Search among crystals that contain strontium for a given elastic constant C12

Target: an elastic constant C12 of 110.0 GPa, within 3.0 GPa. Candidates: 12 crystals that contain strontium. Method: SevenNet-0 in SevenNet, one candidate at a time. The following table gives the known mean nearest-neighbour distance of the candidates. All values are from earlier calculations.

```
candidate	mean nearest-neighbour distance (Å)
Sr2TiPbO6 (P4mm)	2.09
Sr2CrHgS4 (P4/mmm)	2.51
Sr3MgO4 (P4/mmm)	2.32
SrTi2SnO6 (Fm-3m)	2.14
Sr4Hf3O10 (I4/mmm)	2.21
BaSr2Hf3O9 (P-3m1)	2.24
SrCaV2O6 (P4/mmm)	2.08
SrZrNi2Sb2 (R3m)	2.67
Sr2IrSnO6 (P4/mmm)	2.19
Sr2TaSnO6 (P4/mmm)	2.21
Sr2Mn2ZnSn3 (I4mm)	2.89
Sr3EuSi8 (R32)	2.66
```

The search relies on a rule for crystals that contain strontium. From earlier results, those with a larger mean nearest-neighbour distance mostly show a lower elastic constant C12.

First candidate: Sr3EuSi8. Result: 54.7 GPa. The result is below the target. Next is SrTi2SnO6, whose mean nearest-neighbour distance is smaller, at 2.14 Å. It gives 108.1 GPa. The search is complete. This is the crystal it was looking for.